### Volume per atom of WMo (Ama2) as a function of biaxial strain in the (010) plane

The task is to find the biaxial strain in the (010) plane at which the volume per atom of WMo (Ama2) reaches 16.79 Å³, within 0.03 Å³. EAM calculations in LAMMPS provide the answer. We can run calculations only at 0, +1.2, +2.4 and +3.6 %.

The search begins at 0 %, which gives 16.56 Å³. The current result is too low, and stretching a crystal usually gives it more volume. The search therefore tries +2.4 % next and obtains 16.98 Å³. A linear estimate from the last two results points to roughly +1.3 %, so the next run goes to +1.2 %, the closest available setting, and returns 16.77 Å³. That meets the target of 16.79 Å³ within the tolerance, and the search stops.